## Matching a target net spin moment per atom within crystals that contain silicon

Among 13 crystals that contain silicon, we look for one with a net spin moment per atom of 1.64 μB within 0.04 μB, calculating candidates one at a time with PBE+U in VASP.

Previously calculated volumes per atom of the candidates are given in the table below.

| candidate | structure | volume per atom (Å³) |
|---|---|---|
| MnCu2SiO4 | Pc | 12.80 |
| MnNiSiO4 | Pnma | 11.13 |
| KVSi3O9 | P-6c2 | 13.64 |
| Rb2CoSi2O6 | C222_1 | 15.90 |
| Ba2CrSi2O8 | Pba2 | 14.94 |
| Gd2Pt7SiP3 | I-4m2 | 17.24 |
| LiVSi2O6 | C2/c | 10.83 |
| TlFeSi2O6 | C222 | 15.95 |
| Gd2Fe5Si8 | P-3m1 | 14.28 |
| GdW4Si2 | Pnnm | 18.16 |
| SrFe2Si2O8 | P-3 | 15.07 |
| Eu3Tl4Si6 | P-3m1 | 26.00 |
| BaFeSiO4 | Pnma | 15.09 |

Earlier results for crystals that contain silicon show that those with a larger volume per atom mostly have a larger net spin moment per atom, which guides the choice.

1. First, SrFe2Si2O8 is calculated, giving 0.00 μB.
2. The value falls short of the target, so Eu3Tl4Si6, with a larger volume per atom of 26.00 Å³, comes next and gives 1.63 μB.

The search therefore ends here, with this crystal as the one sought.